The target is a band gap of 2.09 eV ± 0.04 eV for Ga2In2Se3S (P3m1). The required share of Ga replaced by Al is found from B3LYP runs in the unnamed code. Before these calculations, each structure was relaxed with PBE+D3(BJ). The accessible settings are restricted to 0, 25, 50, 75 and 100 %.

A first calculation at 25 % yields 1.58 eV. The result lies below the target. To find the direction, we calculate at 50 % and obtain 1.95 eV. The last step did not go far enough. The next run, at 75 %, gives 2.08 eV. The result lies within tolerance, so the search stops after three runs.